Selection by electron affinity within sheets that contain molybdenum

Among 8 sheets that contain molybdenum, a crystal is sought whose electron affinity lies within 0.04 eV of 4.27 eV. The electron affinity is obtained candidate by candidate from rVV10 calculations in the unnamed code. The candidates and their mean nearest-neighbour distances, as known from earlier calculations, are summarised below.

| candidate | form | mean nearest-neighbour distance (Å) |
|---|---|---|
| MoSe2 | 3 layers | 2.569 |
| MoTe4Br | 2 layers | 2.811 |
| CoMoTeO6 | 2 layers | 1.876 |
| Mo5Te2Se8 | 2 layers | 2.590 |
| ZnMoO4 | 2 layers | 1.853 |
| MoS2 | 3 layers | 2.435 |
| MoSeS | 2 layers | 2.476 |
| WMoSe4 | 2 layers | 2.569 |

The choice among the candidates draws on earlier results for sheets that contain molybdenum, in which those with a larger mean nearest-neighbour distance mostly have a smaller electron affinity.

The search started from MoS2, for which the calculated electron affinity is 4.49 eV. Because the result is too high, a candidate with a larger mean nearest-neighbour distance followed, namely MoSe2 with 2.569 Å. The calculated value is 4.22 eV. Since the value falls short of the target, the next candidate was chosen with a smaller mean nearest-neighbour distance. This is MoSeS, at 2.476 Å, and the result was 4.27 eV. The search ends with MoSeS, whose value of 4.27 eV satisfies the target of 4.27 eV. In total, three runs were required.